We look for the biaxial strain in the (001) plane that brings the in-plane stress of AlAs (zinc blende) to -1.8 GPa, to within 0.2 GPa, with PET-OMat-S+D3(BJ) calculations run in UPET 0.3.1. The available settings are -1.5, -0.75, +0.75 and +1.5 %, and no others.

Starting point: -0.75 %, giving -0.9 GPa. So far the result is too high, and more stretching needs more tensile stress. The search therefore moves to -1.5 % and obtains -1.7 GPa. The result is close enough to -1.8 GPa, and the search ends here.